**Search among crystals that contain magnesium for a given median optical transition energy**

I want to find which of the 11 crystals that contain magnesium reaches a median optical transition energy of 7.319 eV, within 0.300 eV. To answer this I calculate one candidate at a time with mBJ in VASP. The geometries come from an earlier relaxation with HSE06.

The table below lists the band gap of each candidate from earlier calculations.

```
candidate,structure,band gap (eV)
Mg3ZnSe4,P-43m,3.55
Mg4GaInAg2S8,Amm2,3.01
Mg3ZnSe2S2,Pm,3.72
Mg2InAgS4,I-42m,2.83
MgSiO3,R-3,8.20
Mg3BN3,P4/mmm,1.29
MgGeP2,I-42d,2.27
Mg5CdO6,P-6m2,3.43
Mg5ZnO6,P-6m2,4.63
Mg3ZnSe2S2,Cmm2,3.84
Mg3BeGe4P8,C2,1.83
```

My choice follows a trend from earlier results for crystals that contain magnesium: a larger band gap mostly means a higher median optical transition energy.

First run: MgGeP2, giving 5.139 eV. That is too low, so the next candidate should have a larger band gap. I chose Mg5CdO6, whose band gap is 3.43 eV. It gives 12.615 eV. Linear estimate from the last two results: a band gap of about 2.61 eV. Nearest remaining candidate: Mg2InAgS4, with 2.83 eV. Result: 7.614 eV. The result meets the target value 7.319 eV, so this is the crystal I was looking for.